**Determination of the biaxial strain in the (100) plane at which MgZnH4O4 (P2/m) attains a specified volume per atom**

Calculations with PBE+D3(BJ) in VASP are used to establish the biaxial strain in the (100) plane that gives MgZnH4O4 (P2/m) a volume per atom of 8.17 Å³, to within 0.03 Å³. Runs are limited to the following settings: -2.4, -1.2, 0, +1.2 and +2.4 %.

Starting at -1.2 %, the calculation yields 7.87 Å³. The current value being too low, the next setting is taken on the side indicated by the fact that stretching a crystal usually gives it more volume. At 0 %, 8.01 Å³ is found. On a straight line through the last two results the target lies near +1.4 %. This is approximated by +1.2 %, which gives 8.16 Å³. Agreement with the target within the tolerance is reached, and the search is closed, three runs having been made.

The runs described above are listed below in the order in which they were carried out.

```
strain (%),volume per atom (Å³)
-1.2,7.87
0,8.01
1.2,8.16
```